We determine the pressure at which AlSb (zinc blende) attains a transverse speed of sound of 2.52 km/s to within 0.01 km/s, using PBEsol in VASP. The accessible settings are restricted to 0, 2, 4 and 6 GPa.

At 6 GPa, the initial calculation yields 2.47 km/s. The opening run at the edge of the range produced a value that is too low. With one side excluded, the search continues at 2 GPa, which yields 2.57 km/s. A linear estimate from the last two points places the target near 4.0 GPa. We run the closest setting, 4 GPa, and obtain 2.52 km/s. This lies within the tolerance, and the search ends after three runs.